Take 11 crystals of space group R3m. We're looking for a band gap of 2.01 eV, to within 0.10 eV. We compute one candidate at a time, with r2SCAN in the unnamed plane-wave code.

Here is what earlier calculations give for the formation energy of each candidate.

| candidate | formation energy (eV/atom) |
|---|---|
| MgGaInO4 | -2.252 |
| AlGaIn2N4 | -0.505 |
| TiZnSeC | -0.141 |
| Si3Ge5 | 0.012 |
| AlSbO3 | -2.236 |
| In2CuAu2Sb | -0.086 |
| CdPbTeSe | -0.542 |
| In5AsP3N | -0.195 |
| CsKNb2O6 | -2.644 |
| Si7C | 0.225 |
| Zn3CdSe2S2 | -0.868 |

In crystals of space group R3m, earlier results link the two the other way round. A higher formation energy mostly means a smaller band gap. We let that steer the choice.

We start with In5AsP3N. Its band gap comes out at 0.00 eV.

Below target. Next is AlSbO3, whose formation energy is lower, at -2.236 eV/atom. We get 3.62 eV.

The value is too high, so we move to a higher formation energy. We take Zn3CdSe2S2 (-0.868 eV/atom) and get 1.79 eV.

That was three runs in total. Put the results next to the search rule and we get a window for the formation energy, from -2.236 eV/atom to -0.868 eV/atom. None of the untried crystals fits in that window. The nearest value we saw was for Zn3CdSe2S2: 1.79 eV.